Selecting from elemental crystals by shear modulus

Problem: find one of 10 elemental crystals with a shear modulus of 4.0 GPa, allowing 1.0 GPa. Calculations use PBE+D3(BJ) in VASP, one candidate at a time.

Values of mean nearest-neighbour distance for the candidates, known from earlier calculations, are given in the table.

| candidate | structure | mean nearest-neighbour distance (Å) |
|---|---|---|
| K | fcc | 4.603 |
| Se | P3_121 | 2.444 |
| S | P3_221 | 2.077 |
| As | C2/m | 2.688 |
| Cd | fcc | 3.114 |
| Sb | bcc | 3.225 |
| Al | fcc | 2.815 |
| Ba | fcc | 4.408 |
| S | Pm-3m | 2.544 |
| In | I4/mmm | 3.300 |

The choice is guided by a trend seen in earlier results for elemental crystals: a larger mean nearest-neighbour distance mostly comes with a lower shear modulus.

Start with S (P3_221). The result is 9.3 GPa.

This result is too high. A crystal with a larger mean nearest-neighbour distance is tried next. That is S (Pm-3m), with a mean nearest-neighbour distance of 2.544 Å. It gives 19.4 GPa.

This departs from the rule of thumb, since the result for S (Pm-3m) moved away from the target. The mean nearest-neighbour distance is not all that counts. The search continues. To bring the value down we choose a larger mean nearest-neighbour distance: In has 3.300 Å and gives 4.5 GPa.

The result meets the target of 4.0 GPa, so this is the crystal that was looked for.